The task is set for InAs (rock salt). At which thickness of a film with (110) faces does its surface energy come to 0.590 J/m², within 0.002 J/m²? Calculations with r2SCAN in the unnamed code are used to answer this. Available settings: 4, 8, 12 and 16 Å. No other settings can be run.

The starting point is 16 Å. There, 0.596 J/m² is found.

Too high a value was returned by the first run. That run had been made at an extreme setting. For this reason the remaining candidates all lie on one side, and 12 Å is taken next. The result is 0.590 J/m².

This lies within the tolerance of the target. The search is finished after two runs.